The task here is to find the biaxial strain in the (001) plane at which the maximum zone-centre phonon frequency without LO shift of SrAuSi3 (I4mm) comes to 360.13 cm⁻¹, within 0.60 cm⁻¹. We answer it by calculation with PET-OMAD-S in UPET. For this question the available settings are 0, +0.75, +1.5 and +2.25 %, and the answer must be drawn from among them.

We begin at 0 % and obtain 370.67 cm⁻¹.

A value that is too high at the very edge of the range leaves only one side to search. Of the settings on that side, +0.75 % comes next. It gives 370.21 cm⁻¹.

The step was in the right direction but too short. A run further on, at +1.5 %, gives 359.86 cm⁻¹.

This is close enough to the target, and no further run is needed.

Between the runs, interpolation puts the point where the value is exactly 360.13 cm⁻¹ at about +1.480 %.